Among 10 crystals with the wurtzite structure, the one sought has an elastic constant C44 of 46.61 GPa, allowing 1.00 GPa. Its elastic constant C44 is obtained candidate by candidate with PBE+D3(BJ) in VASP.

Each candidate's mean nearest-neighbour distance, taken from earlier calculations, is shown in the following table.

\begin{tabular}{lr}
\hline
candidate & mean nearest-neighbour distance (Å) \\
\hline
CdS & 2.5367 \\
AlAs & 2.4525 \\
GaN & 1.9539 \\
ZnO & 1.9884 \\
InP & 2.5501 \\
GaAs & 2.4569 \\
AlSb & 2.6633 \\
ZnSe & 2.4507 \\
CdSe & 2.6492 \\
BeTe & 2.4160 \\
\hline
\end{tabular}

For crystals with the wurtzite structure, earlier results show that the elastic constant C44 is mostly lower where the mean nearest-neighbour distance is larger. This rule guides which candidate comes next. Starting with CdS gives 13.53 GPa. With the result too low, ZnO is chosen for its smaller mean nearest-neighbour distance of 1.9884 Å. It returns 34.87 GPa. The value is below the target. A candidate with a smaller mean nearest-neighbour distance, GaN at 1.9539 Å, gives 89.89 GPa. For a target of 46.61 GPa, the results and the search rule narrow the mean nearest-neighbour distance to the range from 1.9539 Å to 1.9884 Å. No remaining candidate lies in that range. The nearest value found belongs to ZnO: 34.87 GPa.